Goal: a longitudinal speed of sound of 3.8 km/s, within 0.1 km/s, among 11 crystals of space group Pa-3. Method PET-OMat-S+D3(BJ), program UPET 0.3.1, one crystal per run. Candidates with their volume per atom, as calculated before:

| candidate | volume per atom (Å³) |
|---|---|
| MgTe2 | 28.36 |
| TlHO2 | 10.83 |
| SnO2 | 11.36 |
| LuHO2 | 9.91 |
| InAs | 25.81 |
| SrTe2 | 39.76 |
| CaTe2 | 34.70 |
| AlAs | 20.81 |
| AlHO2 | 6.81 |
| BeTe2 | 22.12 |
| GaAs | 21.00 |

Previous results for crystals of space group Pa-3: larger volume per atom, mostly lower longitudinal speed of sound. Used to order the candidates.

The first candidate, TlHO2, gives 4.3 km/s. Above target. The next candidate, SnO2, has a larger volume per atom of 11.36 Å³ and returns 6.8 km/s. Away from the target with SnO2, contrary to what volume per atom suggested. Continuing the search. Being above the target, this points to a larger volume per atom, so we try InAs at 25.81 Å³. It yields 3.8 km/s. This crystal fits. No further candidates checked.